We wanted to find the biaxial strain in the (001) plane at which HfN (rock salt) had a volume per atom of 11.231 Å³, give or take 0.040 Å³. For that we ran PET-OMat-S in UPET. Only the settings -2.4, -1.2, 0, +1.2 and +2.4 % are admissible for the calculations.

We started at +1.2 % and got 11.866 Å³.

Since stretching a crystal usually gives it more volume, and our value was too high, we went to −1.2 % next. It came out at 11.437 Å³.

Going by a straight line through the two latest results, the target sat at roughly −2.4 %. The closest setting on offer was −2.4 %, which came out at 11.226 Å³.

That fell inside the tolerance, and we were done after three runs.